The aim is to find the biaxial strain in the (0001) plane giving W2TeSeS2 (P3m1) a mean nearest-neighbour distance of 2.4703 Å, accurate to 0.0010 Å. Each run is an r2SCAN+D3(BJ) calculation in GPAW 26.7.0. We can run calculations at -3, -2, -1 and 0 % and at no other settings.

The first run, at 0 %, gives 2.4838 Å. So far the result is too high, and we know that stretching a crystal usually moves its atoms apart. That points to −2 % as the next setting. It gives 2.4708 Å. This meets the target of 2.4703 Å within the tolerance, so no further runs are needed.